The aim was to find the biaxial strain in the (110) plane at which the band gap of ScTaSi2O8 (I-4m2) reached 4.022 eV, within 0.008 eV. Calculations with rSCAN in VASP 6.6.1 were used to answer this. Structural relaxation had been done earlier with PBEsol, and those structures were used as input. Only the settings -0.75, 0, +0.75 and +1.5 % were available for the runs.

Starting at 0 %, the calculated value was 4.177 eV. The value was above the target. Since one run gave no direction, a second run followed at -0.75 %, giving 4.189 eV. The last step had gone the wrong way, so the next run was made at +0.75 %, on the other side. It gave 4.103 eV. A linear estimate from the last two runs put the target at about +2.16 %, so the next run was made at the nearest available setting, +1.5 %. It gave 4.024 eV. With the result within the tolerance around the target of 4.022 eV, the search was complete after four runs.